Goal: an effective hole mass of 4.052 mₑ for KBe2BO3F2 (R32), within 0.010 mₑ, by adjusting the strain along [11-20] under uniaxial stress. All runs use mBJ in VASP. Before these calculations, I relaxed the crystal structures with PBEsol. The workflow only runs at a fixed set of settings, so I can choose among -0.8, 0, +0.8 and +1.6 % and no other values.

The first run, at 0 %, gives 3.876 mₑ. Too low so far. I need a second point to see the direction, and the run at +1.6 % gives 4.088 mₑ.

The target is between what 0 % and +1.6 % gave, so I go to +0.8 % in between and get 4.051 mₑ. The search is complete after three runs, as the result falls within the tolerance. If I interpolate between the runs, exactly 4.052 mₑ corresponds to roughly +0.822 %.